This entry records a search among 12 crystals that contain selenium for one with a formation energy of -0.54 eV/atom, within 0.04 eV/atom. Candidates are calculated one after another with PBEsol, using Quantum ESPRESSO. The mean atomic mass of each candidate is already known and is listed below.

| candidate | structure | mean atomic mass (u) |
|---|---|---|
| Ge4SnTe4Se | Cm | 100 |
| ZnHg2TeSe2 | Immm | 125 |
| Zn5Te3Se2 | I-4m2 | 87 |
| Cu6SeS5 | Cm | 52 |
| Mg6ZnSe7 | R-3m | 55 |
| NaIn2CuTe2Se2 | C2 | 91 |
| Mn2SeSO8 | Amm2 | 29 |
| Al6Se7 | P2_1/m | 55 |
| ZrSnSe2S2 | C2 | 72 |
| Ca4Te3Se | Pm-3m | 78 |
| InAgSe2 | P4/nmm | 95 |
| PtPbTeSe | P4/mmm | 152 |

In earlier results for crystals that contain selenium, those with a higher mean atomic mass have mostly had a higher formation energy. This trend, which holds for crystals that contain selenium, is used to guide the choice. The search starts with InAgSe2, which gives -0.28 eV/atom. The result exceeds the target, so a crystal with a lower mean atomic mass is needed. Ca4Te3Se, with 78 u, gives -1.72 eV/atom. A straight line through the last two results puts the target at a mean atomic mass of about 92 u. Of the candidates left, NaIn2CuTe2Se2 comes nearest (91 u), and it gives -0.44 eV/atom. The last two results, joined by a straight line, reach the target at a mean atomic mass of approximately 90 u. The next candidate is therefore Zn5Te3Se2 (87 u), giving -0.48 eV/atom. The search ended without a match. Going by the results so far and the rule that guided the search, the wanted crystal should have a mean atomic mass between 78 u and 87 u, but none of the untried candidates falls within that range. The closest result was that of Zn5Te3Se2, at -0.48 eV/atom.